Candidate search by bulk modulus across crystals that contain antimony

To find which of 12 crystals that contain antimony reaches a bulk modulus of 74.9 GPa (within 2.0 GPa), candidates were run one by one with PBEsol in the unnamed plane-wave code. The table below lists the formation energy of each candidate, taken from earlier calculations.

| candidate | structure | formation energy (eV/atom) |
|---|---|---|
| Al4SbAs3 | Pm-3m | −0.12 |
| PtSb | NiAs type | −0.41 |
| In4Sb3P | P-43m | −0.07 |
| In4SbP3 | P-43m | −0.13 |
| AlIn6Sb7 | R3 | −0.08 |
| AlInSbAs | P3m1 | −0.17 |
| Al2SbAs | P4/mmm | −0.04 |
| Ga6SbAsP4 | C222 | −0.31 |
| Sn3Sb | I-42d | −0.02 |
| LiYRhSb | F-43m | −0.87 |
| ZnSiSbAs | I2_12_12_1 | −0.03 |
| Al6SbAsP4 | C222 | −0.44 |

Among crystals that contain antimony, a higher formation energy has mostly gone with a lower bulk modulus in earlier results, and the search uses this as a guide.

First up is AlIn6Sb7, at 43.5 GPa. With the result too low, the search moves to PtSb, whose formation energy is −0.41 eV/atom, a lower value. It yields 141.7 GPa. Linear estimate from the last two results: a formation energy of about −0.19 eV/atom. The closest candidate left is AlInSbAs, at −0.17 eV/atom, which yields 54.2 GPa. On a linear estimate, the target corresponds to a formation energy of about −0.23 eV/atom. Running Ga6SbAsP4, the closest remaining candidate at −0.31 eV/atom, gives 75.0 GPa. Since this crystal fits, the search stops after four runs.